Search over biaxial strain in the (0001) plane for a target volume per atom in MoTeSe (P6_3mc)

Calculations with PET-OMat-S+D3(BJ) in UPET serve to locate the biaxial strain in the (0001) plane at which MoTeSe (P6_3mc) reaches a volume per atom of 21.481 Å³, within 0.030 Å³. Runs are possible at -1, -0.5, 0, +0.5 and +1 % only, so the answer has to be one of these settings.

The first run, at 0 %, gives 21.806 Å³. So far the result is too high, and because stretching a crystal usually gives it more volume, the search moves to -0.5 %. There the calculation gives 21.636 Å³. Linear estimation from the last two runs gives about -0.96 %. At -1 %, the closest setting available, the result is 21.486 Å³. With this value inside the tolerance, the search stops after three runs.